**The longitudinal speed of sound of crystals of two elements and the search for a target value**

In this section I try to find which of 12 crystals of two elements has a longitudinal speed of sound of 2.977 km/s to within 0.200 km/s, calculating the longitudinal speed of sound of one candidate after another with PBEsol in the unnamed plane-wave code.

The table below gives the volume per atom for each candidate, taken from earlier calculations.

```
candidate     structure  volume per atom (Å³)
Ta6Nb               R-3                17.652
Zn2Si      antifluorite                16.389
Lu2Se3             Immm                26.358
PtSb          NiAs type                20.610
NiCu7             Fm-3m                11.161
NbO2             rutile                11.655
BaAs              P-6m2                34.817
V7Co             I4/mmm                12.433
CrPd4              I4/m                14.292
Au2Pb          I4_1/amd                20.971
TiO2               Pbcn                10.138
W3Si4            I4/mmm                13.670
```

Since earlier results for crystals of two elements show that a larger volume per atom generally comes with a lower longitudinal speed of sound, this was used as a guide in the search. The search begins with Zn2Si, for which the calculation gives 4.638 km/s. The value is above the target, so the search moves to a candidate with a larger volume per atom. This is Au2Pb, whose volume per atom is 20.971 Å³, and it gives 2.951 km/s. That is within the tolerance, which identifies this crystal as the one being searched for.